The aim here is to find the share of Ti replaced by Zr at which TiCoSb (half-Heusler) has an effective electron mass of 1.690 mₑ, give or take 0.020 mₑ. Each run uses PBEsol in the unnamed code. For this, the options are 0, 25, 50, 75 and 100 %, with nothing outside that list.

At 25 %, the first result is 1.978 mₑ. That is above the target, and a single run does not show which way to move, so a second run is made at 75 %. It gives 1.771 mₑ. A straight line through the last two runs reaches the target at about 95 %. The nearest available setting is 100 %, which gives 1.693 mₑ. This result is within tolerance, and the search is done.

For reference, the runs described so far are collected below in the order in which they were made.

```
share replaced (%)  electron mass (mₑ)
25                               1.978
75                               1.771
100                              1.693
```